The search seeks, among 11 crystals that contain gallium, one with a c-axis phonon-limited resistivity at 300 K of 23.6 μΩ cm to within 2.0 μΩ cm, calculating each candidate in turn with r2SCAN in the unnamed plane-wave code.

For each candidate, the Drude plasma energy from earlier calculations is as follows.

\begin{tabular}{lrr}
\hline
candidate & structure & Drude plasma energy (eV) \\
\hline
Hf2GaC & R-3m & 4.6 \\
V2GaC & R-3m & 4.1 \\
TiGa & P4/mmm & 5.0 \\
TiGa3 & I4/mmm & 4.8 \\
GaMo2C & R3m & 5.1 \\
V2GaC & R3m & 4.1 \\
GaAg & WC type & 7.8 \\
V2Ga & I4/mmm & 4.0 \\
Ga2Cu3Ag & P3m1 & 8.3 \\
SrGa3Pt & I4mm & 5.6 \\
Li3Ga2 & R-3m & 5.7 \\
\hline
\end{tabular}

Candidates are selected according to a trend among crystals that contain gallium: earlier results show that a higher Drude plasma energy mostly goes with a lower c-axis phonon-limited resistivity at 300 K.

The first candidate, Ga2Cu3Ag, gives a c-axis phonon-limited resistivity at 300 K of 9.2 μΩ cm. Since the value is too low, GaAg follows, with its lower Drude plasma energy of 7.8 eV. The result is 11.7 μΩ cm. A straight line through the last two results puts the target at a Drude plasma energy of about 5.4 eV. Of those left, SrGa3Pt comes nearest (5.6 eV) and gives 23.0 μΩ cm. This crystal meets the criterion, and the search concludes after three runs.